**Density of InCuGeSe4 (I-4) as a function of biaxial strain in the (001) plane**

The aim was to find the biaxial strain in the (001) plane that brings the density of InCuGeSe4 (I-4) to 5.236 g/cm³, within 0.009 g/cm³. I calculated it with AM05 in VASP. Only the settings -2, -1, 0, +1 and +2 % are open to calculation here.

My first run was at -1 %, and the result is 5.323 g/cm³.

So far the value is too high. Since stretching a crystal usually lowers its density, I moved to 0 %, which gives 5.278 g/cm³.

Drawing a straight line through the last two points puts the target at about +0.9 %. At +1 %, the closest available setting, the result is 5.231 g/cm³.

With this result the search is finished, after three runs in total.